Among 9 crystals of space group R3m, a crystal with a density of states near the Fermi level of 0.171 states/eV per atom ± 0.020 states/eV per atom is sought. Candidates are calculated one after another using the unnamed code at the PBEsol level.

The table below lists the volume per atom of the candidates, as determined in earlier calculations.

```json
[
  {"candidate": "Ti2VMo2N5", "volume per atom (Å³)": 9.33},
  {"candidate": "Zr2Hf2CN3", "volume per atom (Å³)": 11.84},
  {"candidate": "HfTi3CN3", "volume per atom (Å³)": 10.01},
  {"candidate": "SnC", "volume per atom (Å³)": 15.93},
  {"candidate": "AgInTe2", "volume per atom (Å³)": 33.12},
  {"candidate": "Zr2VMo2N5", "volume per atom (Å³)": 10.40},
  {"candidate": "Nb2GaC", "volume per atom (Å³)": 14.14},
  {"candidate": "ZrHfC", "volume per atom (Å³)": 16.34},
  {"candidate": "GaIn2B2P5", "volume per atom (Å³)": 18.44}
]
```

The choice of candidates is guided by earlier results for crystals of space group R3m, in which a larger volume per atom mostly goes with a lower density of states near the Fermi level. Starting with HfTi3CN3, a value of 0.342 states/eV per atom was obtained. Since the value was above the target, ZrHfC was tried next, with a larger volume per atom of 16.34 Å³. The result was 0.499 states/eV per atom. Contrary to expectation, ZrHfC gave a result further from the target, so the volume per atom cannot serve as the sole guide. Further candidates are considered. To bring the value down, the search moved to a larger volume per atom: AgInTe2, with 33.12 Å³, gave 0.183 states/eV per atom. This crystal reproduces 0.171 states/eV per atom within the tolerance and is therefore the one that was looked for.